# Finding the isotropic strain that gives LiC (Immm) a chosen band gap

What isotropic strain brings the band gap of LiC (Immm) to 2.87 eV? We accept anything within 0.03 eV and find it with PBEsol calculations in the unnamed code. The settings we can run are -4.52, 0, +0.52, +2.22 and +5.79 %, and those are the only ones available to us.

A first run at 0 % gives 3.16 eV. The result is too high, and we need a second point to know which way to move. At +0.52 % we get 3.19 eV. A straight line through the two most recent points crosses the target at about −5.03 %. Running at the nearest setting, −4.52 %, gives 2.86 eV. That is within the tolerance of the target, so the search ends here.